Tuning the mean nearest-neighbour distance of WSnSeS3 (P3m1) by biaxial strain in the (0001) plane

We search for the biaxial strain in the (0001) plane that brings the mean nearest-neighbour distance of WSnSeS3 (P3m1) to 2.5410 Å ± 0.0020 Å, using r2SCAN+D3(BJ) in VASP 6.6.1. Calculations are available only at -1, 0, +1 and +2 %.

Starting from -1 % gives 2.5079 Å. The current value is too low. It is known that stretching a crystal usually moves its atoms apart. Accordingly, 0 % comes next and yields 2.5184 Å.

A straight line through the last two results puts the target near +2.2 %. We run the nearest available setting, +2 %, and get 2.5399 Å. With the result this close to 2.5410 Å, within the tolerance, no further runs are needed. The search took three runs.

Table of all runs in chronological order:

```
strain (%)  mean nearest-neighbour distance (Å)
-1                                       2.5079
0                                        2.5184
2                                        2.5399
```